Which value of the strain along [010] under uniaxial stress gives Al4NiCuIr2 (Cmmm) the required density

In this exercise we ask at which strain along [010] under uniaxial stress the density of Al4NiCuIr2 (Cmmm) reaches 10.202 g/cm³, within 0.005 g/cm³. We answer it with LDA calculations in SIESTA. Keep in mind that results can be obtained for -1.2, 0, +1.2 and +2.4 % only, so those are the settings we can check.

Run one is at 0 % and yields 10.168 g/cm³. The current value is too low, and stretching a crystal usually lowers its density. Both together point to -1.2 % as the next setting. Running it gives 10.199 g/cm³. That is close enough to the target of 10.202 g/cm³, and we can stop.